Here the goal is a band gap of 3.3 eV, to within 0.1 eV, and the candidates are 13 crystals that contain selenium. Using r2SCANh in VASP, we calculate them one at a time. For the geometry, an earlier relaxation with PBEsol was used.

What we already know is the mean atomic mass of each crystal:

```
candidate   structure  mean atomic mass (u)
Zn2SeS          P-4m2                 60.45
MgCd2Se3         P3m1                 81.01
ZnHgSe2           R3m                105.98
SrSe        rock salt                 83.30
TiAg4Se2S2       Fmm2                 77.93
Mg2Hg2SeS3       P3m1                 78.12
Cd5TeSe2S2      I-4m2                 91.17
Ca2MgSe3         Immm                 56.90
Ti3SnSe8          P-4                 74.51
BeCd2Se3         P3m1                 78.46
Cd2Hg2SeS3       P3m1                100.14
Sr4SeS3         Pm-3m                 65.70
RbScSe2          R-3m                 72.09
```

The choice is guided by a pattern seen earlier in crystals that contain selenium. Those whose mean atomic mass is higher mostly have a smaller band gap. SrSe goes first, and its band gap comes out at 3.1 eV. That falls short of the target, which points to a lower mean atomic mass. The choice is BeCd2Se3, with a mean atomic mass of 78.46 u, and it comes out at 2.1 eV. BeCd2Se3 breaks the rule of thumb. Its result lies further from the target, which shows that the mean atomic mass alone does not decide the outcome. Since the value falls short, we look for a lower mean atomic mass and choose Zn2SeS, with 60.45 u. Its result is 2.9 eV. The result is below the target, so we turn to a crystal with a lower mean atomic mass, namely Ca2MgSe3 (56.90 u), which gives 3.3 eV. That matches the target of 3.3 eV, so this crystal is the one the search was after.